Goal: find which of 11 crystals of three elements has a formation energy of −0.3368 eV/atom, within 0.0500 eV/atom. We calculate the formation energy one candidate at a time with vdW-DF-cx in SIESTA.

We already have the mean atomic mass of each candidate, listed here:

| candidate | mean atomic mass (u) |
|---|---|
| PtIrSi2 (Pmc2_1) | 110.87 |
| AgAsBr4 (C2/m) | 83.73 |
| CdHg4Te5 (Imm2) | 155.28 |
| In3SbP2 (C222_1) | 88.03 |
| Na2ZnO2 (P2_1/c) | 28.67 |
| GePbO2 (P4mm) | 77.96 |
| TaWS4 (P-3m1) | 82.17 |
| Ni3Ag3Sn2 (P4mm) | 92.14 |
| CdSnO2 (P2_1/m) | 65.78 |
| HfTiSi2 (Cmmm) | 70.63 |
| Al3PN2 (P3m1) | 23.32 |

Among crystals of three elements, a higher mean atomic mass mostly goes with a higher formation energy, according to earlier results. The search uses this to pick candidates.

We start with TaWS4 and get −1.2504 eV/atom.

That is too low, so we move to a crystal with a higher mean atomic mass: CdHg4Te5, at 155.28 u. It gives −0.1338 eV/atom.

The result lies above the target. Next is PtIrSi2, whose mean atomic mass is lower (110.87 u), and it yields −0.6995 eV/atom.

End of search: three runs give no match. Going by the rule and the results, the wanted crystal needs a mean atomic mass from 110.87 u to 155.28 u. The remaining candidates all lie outside that window, and CdHg4Te5 comes closest with −0.1338 eV/atom.